Among 8 crystals that contain sulfur, we seek one with a minimum direct gap of 3.138 eV (within 0.040 eV). Candidates are calculated singly, with PBE0@PBE in GPAW, until one meets this. Before these calculations, the structures were relaxed with PBE.

The table below gives the mean atomic mass of each candidate, which is known in advance.

| candidate | mean atomic mass (u) |
|---|---|
| Zr2HfGeS8 (P-42m) | 57.5 |
| K3S2O (P3) | 32.9 |
| RuGeS (Pmn2_1) | 68.6 |
| HfS2 (P2_1/c) | 80.9 |
| Zn3CdSeS3 (Cm) | 60.5 |
| AlInS3 (R3c) | 47.6 |
| ZnCd2SeS2 (P3m1) | 72.2 |
| SnS2 (Fd-3m) | 60.9 |

Within crystals that contain sulfur, earlier calculations suggest that a higher mean atomic mass usually comes with a smaller minimum direct gap. That tendency guides which candidate is tried next.

First, K3S2O is calculated, giving 3.599 eV. As the result lies above the target, the next choice is AlInS3, with a higher mean atomic mass of 47.6 u. It gives 3.121 eV. This crystal meets the requirement, and the search is complete.